I wanted to find the pressure at which the density of ZrTi5 (P-6m2) reaches 5.41 g/cm³, within 0.04 g/cm³, using PBEsol calculations in GPAW. Calculations can be carried out at 0, 5, 10 and 20 GPa and at no other setting.

At 0 GPa, the first result was 5.19 g/cm³.

The last value was too low. Because pressure raises the density, I chose 5 GPa for the next run, and it gave 5.41 g/cm³.

The result lies within the tolerance of the target, so no further runs are needed.